Which of 13 crystals of space group P-6m2 reaches a maximum zone-centre phonon frequency without LO shift of 283 cm⁻¹, to within 20 cm⁻¹? Candidates are calculated in turn with PET-OMAD-S in UPET.

The mean atomic mass of each candidate is already known and listed below.

| candidate | mean atomic mass (u) |
|---|---|
| WMo2C3 | 69 |
| Zr4AlCd | 84 |
| KIn6Ag4 | 105 |
| K2Be2BiAs | 63 |
| V3MoN4 | 38 |
| Hf2Ta2CN3 | 97 |
| GaCu2Si2B | 44 |
| Al3Pt | 69 |
| TaNb2P3 | 77 |
| TaNb4C5 | 61 |
| VWN2 | 66 |
| NbVN2 | 43 |
| La2CdPtGe2 | 122 |

For crystals of space group P-6m2, earlier results link a higher mean atomic mass with a lower maximum zone-centre phonon frequency without LO shift in most cases, which indicates where to look next.

The search opens with KIn6Ag4, at 150 cm⁻¹. Since the result falls short of the target, the next choice is Zr4AlCd, whose mean atomic mass of 84 u is lower. It yields 282 cm⁻¹. This crystal is the one sought, which ends the search after two runs.